Fe2CoPd (Cmmm), volume per atom. Want 12.046 Å³, within 0.005 Å³. Will scan biaxial strain in the (010) plane. PBEsol calculations in VASP. Settings are limited to -1, 0, +1 and +2 %. Other values cannot be run.

Started at 0 %. Result: 12.089 Å³.

The result is too high. From physics, stretching a crystal usually gives it more volume. So the search goes to -1 %. It gives 12.047 Å³.

That is within the tolerance. We stop here.